Step by step: setting the lattice parameter c of GaInSbN (P3m1) with the pressure

For GaInSbN (P3m1), we want to find the pressure at which the lattice parameter c comes to 26.5358 Å, within 0.0200 Å. We answer this with calculations using rVV10 in the unnamed code. It helps to know from the start that runs are possible only at 0, 0.5, 1 and 1.5 GPa and at no setting in between.

We begin at 0 GPa. This first run gives 26.7101 Å. The value so far is too high. We know that pressure usually shortens the lattice parameters, so the next setting should lie on the side this points to. We try 0.5 GPa, which gives 26.5287 Å. That result lies within the tolerance, and we can stop here. The search took two runs. To hit 26.5358 Å exactly, we would need a setting of about 0.480 GPa, as an interpolation between the runs shows.